### Matching a wanted maximum atomic spin moment among films that contain iron

The search covers 9 films that contain iron, looking for one with a maximum atomic spin moment of 0.854 μB, within 0.050 μB. Each candidate is calculated separately with PBEsol in the unnamed code. The following table lists the density of states near the Fermi level of the candidates, known from earlier calculations.

```
candidate        crystal structure                     film  DOS within 0.2 eV of the Fermi level (states/eV per atom)
Fe3Pt(111)                       –   8 Å, Pt at the surface                                                        1.2
MnFeP2(010)                 Pmn2_1                   15.5 Å                                                        0.7
Fe2Ni3(10-11)                 R-3m                    6.4 Å                                                        1.2
FeCo2Ni4(11-20)               R-3m                    3.7 Å                                                        1.4
Fe2Co4Ni(100)                    –  10 Å, Co at the surface                                                        1.1
Fe4CoPt5(110)               P4/mmm                    3.8 Å                                                        1.0
FeNi3Si4(001)                    –   9 Å, Fe at the surface                                                        0.5
FeNi(100)                       C2                    8.1 Å                                                        0.9
Fe2MoB4(001)                  Immm                   18.7 Å                                                        0.5
```

The search is guided by earlier results for films that contain iron, in which a higher density of states near the Fermi level usually came with a larger maximum atomic spin moment. The search starts with Fe2Co4Ni(100), whose maximum atomic spin moment turns out to be 2.641 μB. The result lies above the target. We move to a crystal with a lower density of states near the Fermi level, FeNi3Si4(001) (0.5 states/eV per atom), and get 0.875 μB. That is close enough to the target to end the search, after two runs, with this crystal.